# Finding a crystal with a chosen band gap among crystals of 5 elements

We search 10 crystals of 5 elements for one with a band gap of 3.135 eV, allowing 0.100 eV either way. Each candidate is calculated on its own, with PBEsol+D3(BJ) in GPAW. Keep in mind that the structures were first relaxed with PBEsol, and only then were the values calculated with another method.

For every candidate, the mean atomic mass is known in advance:

<table>
<tr><th>candidate</th><th>mean atomic mass (u)</th></tr>
<tr><td>BaCSNCl (P2_1/m)</td><td>46.2</td></tr>
<tr><td>CsRbSnI3Br3 (C2)</td><td>106.4</td></tr>
<tr><td>Ga3In3Sb3As2P (Pm)</td><td>91.6</td></tr>
<tr><td>Na6AsPSe4S4 (P1)</td><td>43.0</td></tr>
<tr><td>ZnBe3Cd2Te3Se3 (P31m)</td><td>78.1</td></tr>
<tr><td>AlGaIn2Bi2As2 (Pmm2)</td><td>111.8</td></tr>
<tr><td>Mg2ZnAl3Sb3Te3 (Cm)</td><td>78.6</td></tr>
<tr><td>AlGaIn2Sb2As2 (Pmm2)</td><td>90.0</td></tr>
<tr><td>MgZnAlGa3O8 (R3m)</td><td>32.4</td></tr>
<tr><td>Al4In6SbAs8P (P1)</td><td>77.4</td></tr>
</table>

Here is a helpful pattern from earlier results: among crystals of 5 elements, the band gap mostly falls as the mean atomic mass rises. So we let the mean atomic mass guide our choice.

For ZnBe3Cd2Te3Se3, the first one we try, the band gap is 1.354 eV. The value is below the target. We move to a lower mean atomic mass and pick Na6AsPSe4S4, with 43.0 u, which gives 0.970 eV. Na6AsPSe4S4 moved us away from the target, which the rule of thumb did not predict. This shows that the mean atomic mass is only part of the story. We continue the search. To bring the value up, we go to a crystal with a lower mean atomic mass: MgZnAlGa3O8, at 32.4 u. This gives 3.169 eV. We have found our crystal, so the search is finished.